## Screening crystals that contain silicon by minimum direct gap

This search goes through 11 crystals that contain silicon to find one with a minimum direct gap of 2.002 eV within 0.200 eV. Candidates are calculated one by one using PBE+D3(BJ) in SIESTA 5.4.2. From earlier calculations we already know the mean nearest-neighbour distance of every candidate. The values are collected here:

```
candidate  structure  mean nearest-neighbour distance (Å)
SiC             P3m1                                1.891
KAgSiF6        F-43m                                1.944
SiO2          rutile                                1.775
Si3SnC4         Pmm2                                1.925
SiPbC2          P3m1                                2.016
MgSiN2        Pna2_1                                1.832
CaCdSi2O6       C2/c                                1.760
SiS2           I-42d                                2.155
Si2N2O        Cmc2_1                                1.683
MgSiP2        Pna2_1                                2.313
MgSiAs2       Pna2_1                                2.418
```

Among crystals that contain silicon, a larger mean nearest-neighbour distance mostly goes with a smaller minimum direct gap, according to earlier results. That helps us decide which candidate to try.

We start with SiS2, which gives 2.729 eV. The value is above the target, so we go to a larger mean nearest-neighbour distance. MgSiP2, with 2.313 Å, gives 1.868 eV. Its value is close enough to 2.002 eV, which makes it the crystal we wanted. The search took two runs.